The task is to find, among 12 crystals that contain tantalum, the one with a maximum zone-centre phonon frequency without LO shift of 255 cm⁻¹ within 30 cm⁻¹. Calculations with PET-OMat-S in UPET 0.3.1 treat the candidates one by one. For each candidate, the volume per atom is already known from earlier calculations:

| candidate | structure | volume per atom (Å³) |
|---|---|---|
| TaNb5P6 | R3 | 19.6 |
| TaSb | NiAs type | 23.2 |
| TaIr | P4/mmm | 16.1 |
| Ti2TaNiSi4 | Pm | 14.3 |
| Ta2VO6 | P-42_1m | 12.1 |
| TiTaPb2O6 | P4/mmm | 13.2 |
| TaSiGe2 | P-4m2 | 23.4 |
| TaNbO4 | I4_1md | 12.2 |
| Ta8Pt | I4/mmm | 17.9 |
| TaV3O8 | Pmmm | 10.9 |
| Ta3VP4 | Pmm2 | 15.3 |
| ZrHfTaN3 | P-3m1 | 11.5 |

Among crystals that contain tantalum, a larger volume per atom mostly goes with a lower maximum zone-centre phonon frequency without LO shift, according to earlier results. The search uses this to choose candidates.

1. The first result, for TiTaPb2O6, is 608 cm⁻¹.
2. That is too high, so the next candidate has a larger volume per atom: TaNb5P6, with a volume per atom of 19.6 Å³. It gives 416 cm⁻¹.
3. The result exceeds the target. The search moves to a larger volume per atom and takes TaSb (23.2 Å³), which gives 169 cm⁻¹.

The search ends without a match. The results so far and the rule that guides the search place the wanted crystal at a volume per atom between 19.6 Å³ and 23.2 Å³, but no untried candidate falls in that range. The closest result belongs to TaSb, at 169 cm⁻¹.